We seek the biaxial strain in the (001) plane at which TiCrCo4 (F-43m) has a maximum atomic spin moment of 2.550 μB (tolerance 0.010 μB). The maximum atomic spin moment is calculated with PBEsol, using VASP 6.6.1. Before these calculations, the structures were relaxed with PBE. The available settings are -2.25, -1.5, -0.75 and 0 %. Runs cannot be performed anywhere else.

We start at 0 % and obtain 2.640 μB. The first run, at the outermost setting, gave a value that is too high. With that, the search can only move in one direction. Next comes -1.5 %, with a result of 2.526 μB.

The target lies between the results at -1.5 % and 0 %, so we try -0.75 %, in between. It gives 2.577 μB. The target of 2.550 μB falls between the results for -1.5 % and -0.75 %, which are adjacent settings, yet neither result is within the tolerance. We therefore report the closest, -1.5 %, at 2.526 μB. Linear interpolation between the two places the target at roughly -1.15 %.